## Setting the density of Cs2TiF6 (P-3m1) through the strain along [0001] under uniaxial stress

This section finds the strain along [0001] under uniaxial stress that gives Cs2TiF6 (P-3m1) a density of 4.297 g/cm³. The tolerance is 0.004 g/cm³. PBEsol calculations in VASP are used. The available settings are 0, +1.2, +2.4 and +3.6 %. No other settings can be run.

The first run, at +1.2 %, gives 4.325 g/cm³. So far the value is too high. We know that stretching a crystal usually lowers its density. The search therefore moves to +3.6 % and obtains 4.267 g/cm³.

From a straight line through the last two points, the target lies at about +2.4 %. The run at +2.4 % gives 4.296 g/cm³. The target is met within the tolerance, and the search is complete.